### Which of the crystals of space group R3m has the shear modulus we want?

The question is which of 11 crystals of space group R3m has a shear modulus of 21.4 GPa, to within 0.5 GPa. To answer it, we calculate the shear modulus candidate by candidate, using SevenNet-0+D3(BJ) in SevenNet. Each candidate's mean nearest-neighbour distance is known from earlier calculations, as shown in this table:

```
candidate     mean nearest-neighbour distance (Å)
InSb3Te4Se2                                2.9308
In5As4P                                    2.6082
InSbTeSe2                                  2.8213
NaBiAsBr                                   2.8032
Mg2Zn3Cd2S7                                2.3816
AlInCdO4                                   2.0055
Ga4TeSeS2                                  2.4354
ScSbTeSe2                                  2.7542
InS                                        2.5307
Mg2Zn3Cd2Te7                               2.6998
GaInAs2                                    2.5111
```

Earlier results tell us something useful about crystals of space group R3m: when the mean nearest-neighbour distance is larger, the shear modulus is mostly lower. This guides which candidate we pick. Our first candidate, AlInCdO4, gives 31.6 GPa. Since the result is too high, the next candidate should have a larger mean nearest-neighbour distance. We take Mg2Zn3Cd2S7 (2.3816 Å) and get 21.6 GPa. This crystal meets the target of 21.4 GPa, so no more candidates need to be checked. In total the search took two runs.